We sought the share of S replaced by O at which the lattice parameter a of KYS2 (R-3m) reaches 4.07 Å, within 0.03 Å, using MACE-MPA-0 calculations in MACE 0.3.16. The calculations are limited to 0, 25, 50, 75 and 100 %.

The initial run at 25 % resulted in 3.91 Å. The result fell short of the target. A second run at 75 % was needed to see which way to move, and it gave 3.61 Å. The last change moved away from the target. We therefore turned to 0 %, on the other side, and obtained 4.06 Å. This meets the tolerance. In total, the search required three runs.